The goal is a volume per atom of 17.855 Å³ for Hf2NiPtGe2 (P-4m2), with a tolerance of 0.030 Å³. We vary the biaxial strain in the (001) plane and calculate each case with PBEsol in SIESTA 5.4.2. The available settings are limited to -1, 0, +1 and +2 %. Other settings cannot be computed.

The search begins at +2 %, and this run gives 18.027 Å³.

Here the result is too high. Since stretching a crystal usually gives it more volume, we can tell where to look rather than guess. The next run uses +1 %, and it yields 17.844 Å³.

The result lies within the tolerance, so no further runs are needed.